This search looks among 11 crystals that contain tellurium for one whose band gap equals 0.464 eV, within 0.060 eV. Candidates are calculated one after the other with PBEsol in Quantum ESPRESSO 7.5.

Earlier calculations provide the formation energy for every candidate, as shown in the following table.

| candidate | structure | formation energy (eV/atom) |
|---|---|---|
| MgCd3Te4 | P-43m | -0.4796 |
| Ba4Te3S | Pm-3m | -1.8086 |
| Zn3Hg3Te4Se2 | P3m1 | -0.2655 |
| CaSc2Te2Se2 | P2/m | -1.5541 |
| NaPTeSe | R3m | -0.3236 |
| Hg4TeSe2S | Pm | -0.1480 |
| Cd3SnTe4 | P4/mmm | -0.2817 |
| Cs2TeBr6 | Fm-3m | -1.2641 |
| Li2Zn3Te4 | P-43m | -0.5721 |
| Mg5HgTe3S3 | P3m1 | -0.8661 |
| Te5Se3 | Pm-3m | 0.0486 |

Among crystals that contain tellurium, a higher formation energy has mostly gone with a smaller band gap in earlier results. This trend guides the choice of candidates.

The search begins with Cd3SnTe4, which gives 0.000 eV.

The last result falls short of the target, so Mg5HgTe3S3 is calculated next, with a lower formation energy of -0.8661 eV/atom. It gives 0.292 eV.

From the last two points, a straight line predicts a formation energy of roughly -1.2103 eV/atom. The nearest remaining crystal is Cs2TeBr6, with -1.2641 eV/atom. It yields 1.911 eV.

The search ends here without a match. Judging by the results so far and the rule that guided the search, the wanted crystal should have a formation energy between -1.2641 eV/atom and -0.8661 eV/atom, yet none of the untried candidates falls in that range. The closest result came from Mg5HgTe3S3, at 0.292 eV.